**Searching crystals of three elements for a target transverse speed of sound**

Using VASP with PBEsol, we calculate the transverse speed of sound of 10 crystals of three elements, one at a time, looking for a value of 6.02 km/s within 0.10 km/s.

The table below lists the mean nearest-neighbour distance of every candidate, taken from earlier calculations.

```
candidate  structure  mean nearest-neighbour distance (Å)
Ti2RuMo       P4/mmm                                 2.66
TiAl4Mo         Amm2                                 2.66
CsYSe2          R-3m                                 3.04
Cd4TeSe3       P-43m                                 2.67
TiNbB           P3m1                                 2.22
Al2GaF9        P-3m1                                 1.81
Ti2RuC      P6_3/mmc                                 2.24
MgZn3Se4       I-42m                                 2.46
Na2HCl          R-3m                                 2.59
GeSiC2         P-4m2                                 1.91
```

Previous work on crystals of three elements shows that a larger mean nearest-neighbour distance mostly comes with a lower transverse speed of sound, which gives us a sensible order in which to try the candidates. First, CsYSe2 is calculated, giving a transverse speed of sound of 2.15 km/s. This is too low, so the next candidate should have a smaller mean nearest-neighbour distance: GeSiC2, with 1.91 Å. It gives 5.99 km/s. This crystal meets the requirement, so no further candidates need to be checked.